We want to find the pressure at which the linear thermal expansion coefficient at 300 K of LiNbO3 (R3c) comes to 9.6 ×10⁻⁶/K, to within 0.3 ×10⁻⁶/K, and use PBEsol calculations in VASP 6.6.1 for this purpose. Runs exist for 0, 4, 8 and 16 GPa and for no other settings, so the question has to be answered on this grid.

The search begins at 8 GPa, where the value is 8.1 ×10⁻⁶/K. Too low, then. To learn which way to go, a second run is made at 0 GPa, and it gives 12.0 ×10⁻⁶/K. The linear estimate from the last two runs is about 4.9 GPa. The nearest available setting is 4 GPa, and there the value is 9.5 ×10⁻⁶/K. At 4 GPa the result is 9.5 ×10⁻⁶/K, which meets the target of 9.6 ×10⁻⁶/K after three runs.